Matching a wanted effective electron mass across crystals that contain gallium

The task: find one of 8 crystals that contain gallium whose effective electron mass is 0.180 mₑ, within 0.020 mₑ. We calculate candidates one by one with HISS in the unnamed plane-wave code. The table below shows the band gap for each candidate, taken from earlier calculations.

\begin{tabular}{lrr}
\hline
candidate & structure & band gap (eV) \\
\hline
MgGaInSe4 & R3m & 0.827 \\
Al2Ga4Sb3P3 & P3m1 & 0.518 \\
Mg2GaAgTe4 & I-42m & 2.568 \\
Al2GaCd3Bi3Te3 & Cm & 0.548 \\
YGaO3 & R-3c & 7.255 \\
LuGaO3 & R-3c & 6.891 \\
GaInAg2TeSe3 & P1 & 1.602 \\
AlGa2Cu3O6 & C2/m & 3.837 \\
\hline
\end{tabular}

Earlier data on crystals that contain gallium show a trend. Those with a larger band gap mostly also have a larger effective electron mass. We let this trend guide the search.

1. MgGaInSe4 goes first. It gives 0.155 mₑ.
2. Below the target. Next comes Mg2GaAgTe4, with a larger band gap of 2.568 eV. It gives 0.174 mₑ.

This is the crystal we are looking for, so the search ends.